I want the pressure at which the density of Rb2O (antifluorite) reaches 4.247 g/cm³, within 0.010 g/cm³. I calculate it with HSE06 in VASP 6.6.1. Only 0, 0.5, 1, 1.5 and 2 GPa can be computed, so I stay with those.

I begin with 1 GPa and get 4.116 g/cm³. The value so far is too low. Since pressure raises the density, I moved to 1.5 GPa, which gave 4.180 g/cm³. The last two points, joined by a straight line, put the target near 2.02 GPa. Closest available: 2 GPa. It gives 4.241 g/cm³. That meets the target of 4.247 g/cm³, and I end the search.